### A target elastic constant C11 among crystals of space group P6/mmm

Among 11 crystals of space group P6/mmm, I looked for one with an elastic constant C11 of 97.6 GPa, within 20.0 GPa. I calculated the elastic constant C11 with PBEsol in GPAW, one candidate at a time.

For reference, this table shows the mean nearest-neighbour distance of each candidate from earlier calculations.

| candidate | mean nearest-neighbour distance (Å) |
|---|---|
| NbMoB4 | 1.98 |
| Li2Pt | 2.49 |
| MoB2 | 1.96 |
| HfB2 | 2.04 |
| Na2Tl | 3.16 |
| YB2 | 2.15 |
| LiZn2 | 2.55 |
| SrIn2 | 3.09 |
| WB2 | 1.96 |
| LuYCo6B4 | 2.19 |
| Ta | 2.70 |

Earlier results show that, among crystals of space group P6/mmm, a larger mean nearest-neighbour distance mostly goes with a lower elastic constant C11. This guided which candidate I tried next. First I calculated Na2Tl and got 29.9 GPa. Since the result was too low, the next candidate needed a smaller mean nearest-neighbour distance. I chose SrIn2, with 3.09 Å, and got 85.8 GPa. That matches the target of 97.6 GPa within the tolerance, which makes this crystal the one sought. The search took two runs.